Calculations with G0W0@LDA in ABINIT 10.8.3 were used to find the biaxial strain in the (111) plane at which LiCl (rock salt) has a band gap of 8.78 eV, within 0.02 eV. All structures used here had first been relaxed with PBEsol. No runs can be made at settings other than 0, +1, +2 and +3 %.

A value of 9.22 eV was obtained from the first run, at 0 %. Since the first run already used an extreme setting and its value came out too high, the search could only continue in one direction. The next run was made at +2 %, which gave 8.92 eV.

The last two runs, joined by a straight line, reach the target at about +2.9 %. The run at +3 %, the nearest available setting, gave 8.78 eV. With this result the target of 8.78 eV is reached within the tolerance, and the search was ended after three runs.

The table below gives every run mentioned above, in the sequence in which it was carried out.

```
strain (%)  band gap (eV)
0                    9.22
2                    8.92
3                    8.78
```